The task is to find, among 11 crystals that contain antimony, the one with a band gap of 1.193 eV within 0.070 eV. Calculations with HSE03 in VASP treat the candidates one by one. Before these calculations, a relaxation with PBEsol fixed the crystal structures.

Each candidate comes with a known mean atomic mass, given below.

```
candidate         mean atomic mass (u)
KHgSb (P6_3/mmc)                   120
InBSb2 (P3m1)                       92
InSb (rock salt)                   118
Ga3SbAs2 (P3m1)                     80
CaMg2Sb2 (P-3m1)                    66
YbMg2Sb2 (P-3m1)                    93
Al3SbAs2 (I-4m2)                    59
AlGa3Sb4 (Cm)                       90
TaPbSbO6 (F-43m)                    67
GaInSb2 (P-4m2)                    107
GaIn4Sb2As3 (Cm)                   100
```

The search relies on a trend from earlier results for crystals that contain antimony: where the mean atomic mass is higher, the band gap is mostly smaller.

1. A calculation for Ga3SbAs2, the first candidate, gives a band gap of 0.198 eV.
2. Since the value lies below the target, the search picks CaMg2Sb2, whose mean atomic mass of 66 u is lower. It gives 1.147 eV.

With this match, the search concludes after two runs.